The task is to find, among 9 crystals that contain tellurium, one whose shear modulus is 28 GPa to within 1 GPa. Each candidate is calculated separately with Stillinger-Weber in LAMMPS. From earlier calculations we know the mean nearest-neighbour distance of each candidate. These values are collected below.

```
candidate	mean nearest-neighbour distance (Å)
Zn2CdHg7Te10 (P1)	2.74
ZnCd3TeSe3 (R3m)	2.57
Hg8Te6SeS (Pmm2)	2.69
Zn4Hg2Te4SeS (C2)	2.55
Zn4TeSe3 (Pmm2)	2.49
Zn3Cd3Te5Se (Cm)	2.63
Zn3CdTe2Se2 (Pm)	2.52
Zn3CdTe2SeS (Cm)	2.49
Hg6TeSe2S3 (Cm)	2.57
```

The choice is guided by earlier results for crystals that contain tellurium, in which a larger mean nearest-neighbour distance mostly comes with a lower shear modulus.

1. First, Hg8Te6SeS is calculated. The result is 15 GPa.
2. Since the value is too low, we choose Zn3CdTe2Se2, whose mean nearest-neighbour distance is smaller, at 2.52 Å. Its result is 29 GPa.

Since this result lies within the tolerance, this crystal is the one sought.